**Finding the share of La replaced by Y at which LaIO (P4/nmm) reaches a target volume per atom**

Using SIESTA 5.4.2 with vdW-DF-cx, we search for the share of La replaced by Y that gives LaIO (P4/nmm) a volume per atom of 24.53 Å³, accepting any result within 0.10 Å³ of this value. The setup permits computations at 0, 25, 50, 75 and 100 %, and no further settings are included in the series.

At 25 %, the starting point of the search, the result is 25.12 Å³. This value is too high, and since a single run does not show which way to go, a second run is made at 0 %. It gives 25.61 Å³. The linear estimate from the last two runs places the target at roughly 55 %, so the next run is made at 50 %, the nearest setting available. It gives 24.58 Å³. That is close enough to the target, so the search stops at this point, having taken three runs.